## Picking one of the crystals of space group C2 by its density

Among 16 crystals of space group C2, we look for a density of 2.210 g/cm³. Anything within 0.300 g/cm³ will do. The density comes from MACE-MPA-0 calculations in MACE, done for one candidate after another.

We already know the mean atomic mass for every candidate. Here it is:

```
candidate   mean atomic mass (u)
Ga2Ag2SeS3                    66
MgZn4CdO6                     41
Cu5Ag3O4                      59
Mg8S3O5                       23
Au5Sn                        184
BaLaBiH8                      45
HfTiSi6O16                    27
TaNb7C4N4                     58
Si9Ge5                        44
Cu4AuSn                       95
ZrNiSi2Ge2                    59
AlCuSb2P2                     66
Al5Sb2As3                     60
Zr2Hf4C5N                     81
Nb2S5                         49
Ga2Cu2TeS3                    61
```

We can use a trend seen in crystals of space group C2. Those with a higher mean atomic mass mostly have a higher density.

1. We begin with Nb2S5. Its calculated density is 3.040 g/cm³.
2. Above the target, so the next candidate should have a lower mean atomic mass. Si9Ge5, at 44 u, gives 3.423 g/cm³.
3. The result for Si9Ge5 moved away from the target. This goes against the rule of thumb. So the mean atomic mass is not all that counts. We carry on. Since the value exceeds the target, the next candidate should have a lower mean atomic mass. This is HfTiSi6O16, at 27 u, which yields 2.655 g/cm³.
4. Too high, so the next pick has a lower mean atomic mass. That is Mg8S3O5, at 23 u, and it comes out at 2.371 g/cm³.

That is our crystal. In total we made four runs.